**Determination of the pressure at which Hf2Sn2TeS7 (Cm) attains a prescribed mean nearest-neighbour distance**

The pressure at which the mean nearest-neighbour distance of Hf2Sn2TeS7 (Cm) reaches 2.522 Å, within 0.002 Å, is determined from calculations with PET-OMAD-S in UPET. The set of settings for which runs are possible is limited to 0, 2, 4 and 6 GPa.

Starting at 0 GPa, the calculation yields 2.558 Å. It is known that pressure usually brings the atoms closer together. With the value so far too high, 2 GPa was therefore calculated next, giving 2.545 Å. The straight line through the two latest values crosses the target at roughly 5.5 GPa. Accordingly, 6 GPa is chosen as the nearest available setting, and 2.522 Å is obtained. The result therefore agrees with the target of 2.522 Å within the tolerance, so no further runs were made. In total, three runs were required.